We look for the biaxial strain in the (010) plane that gives ZnSiN2 (Pna2_1) a volume per atom of 10.518 Å³, to within 0.020 Å³. Each run is a PBEsol calculation in SIESTA. For this search, the available settings are 0, +0.8, +1.6 and +2.4 %. Values in between cannot be calculated.

First try: +0.8 %. This gives 10.414 Å³. We know that stretching a crystal usually gives it more volume. The current value is too low. This points to +2.4 % as the next setting. The result is 10.636 Å³. Draw a straight line through the last two results. It hits the target at about +1.55 %. We run the nearest setting, +1.6 %, and get 10.525 Å³. It meets the tolerance. In total the search took three runs.

The table below lists every run described above, in the order in which it was made.

| strain (%) | volume per atom (Å³) |
|---|---|
| 0.8 | 10.414 |
| 2.4 | 10.636 |
| 1.6 | 10.525 |